### A target uniaxial stress for InH2F (P4/mmm): search over the strain along [001] under uniaxial stress

For InH2F (P4/mmm), a uniaxial stress of 2.0 GPa is wanted, within 0.4 GPa. The strain along [001] under uniaxial stress that gives it is found from r2SCAN calculations in GPAW 26.7.0. Only the settings -1.5, -0.75, +0.75 and +1.5 % are available for runs.

At +1.5 %, a first value of 3.4 GPa is obtained. The present value is too high. The side to search is set by a known relation: more stretching needs more tensile stress. Accordingly -0.75 % is used. It yields -1.9 GPa. A straight line through the last two results points to about +0.91 %. The closest available setting, +0.75 %, gives 1.8 GPa. With this, the tolerance is met after three runs. No further runs are made.